To find out which biaxial strain in its plane gives ZrHfS4 (single layer) a minimum direct gap of 0.846 eV, within 0.030 eV, we carry out a series of LDA calculations in VASP. Calculations are available only at the following settings: -2, -1, 0, +1 and +2 %.

Starting at 0 %, the result is 0.966 eV. Being above the target, this result calls for a second run to find the trend. At -2 % we obtain 0.695 eV.

A linear estimate from the last two points puts the target near -0.9 %, so we run at -1 %, the closest setting, and obtain 0.835 eV. Since this agrees with 0.846 eV within the tolerance, the search is complete after three runs.

It is useful to see these runs side by side, so the table below repeats each of them in the order in which it was made.

| strain (%) | minimum direct gap (eV) |
|---|---|
| 0 | 0.966 |
| -2 | 0.695 |
| -1 | 0.835 |